Aim: find the biaxial strain in the (0001) plane at which Sn2Se3S (P-3m1) has a minimum direct gap of 1.76 eV, within 0.01 eV. The runs use GLLB-SC in GPAW 26.7.0. Before these calculations, all structures were relaxed with r2SCAN+D3(BJ). Only -1, -0.5, 0, +0.5 and +1 % are on offer as run settings.

A first calculation at 0 % comes out at 1.71 eV.
Too low so far. A second run at −1 % is needed to see which way to move. Result: 1.65 eV.
Drawing a straight line through the last two points puts the target near +0.83 %. We run the nearest available setting, +1 %, and get 1.75 eV.
This meets the target of 1.76 eV to within the tolerance, and the search ends.